## Finding a target minimum direct gap for BN (P6_3/mmc) by varying the strain along [11-20] under uniaxial stress

Our question is simple to state: what strain along [11-20] under uniaxial stress brings the minimum direct gap of BN (P6_3/mmc) to 3.615 eV, to within 0.006 eV? Calculations with rev-vdW-DF2 in Quantum ESPRESSO 7.5 will tell us. Runs are available at -2, -1, 0, +1 and +2 % and at no other settings.

We start at +2 % and get 3.503 eV.

The value from the first run, made at the end of the range, is too low. The remaining settings all lie on one side, so 0 % comes next. It yields 3.564 eV.

From a linear estimate through the last two runs we get about −1.7 %, so we run at the nearest available setting, −2 %. It gives 3.615 eV.

This is close enough: −2 % gives 3.615 eV, so the target of 3.615 eV is met after three runs.

To close this part, the following table gathers all the runs in the order they were carried out.

\begin{tabular}{lr}
\hline
strain (\%) & minimum direct gap (eV) \\
\hline
2 & 3.503 \\
0 & 3.564 \\
-2 & 3.615 \\
\hline
\end{tabular}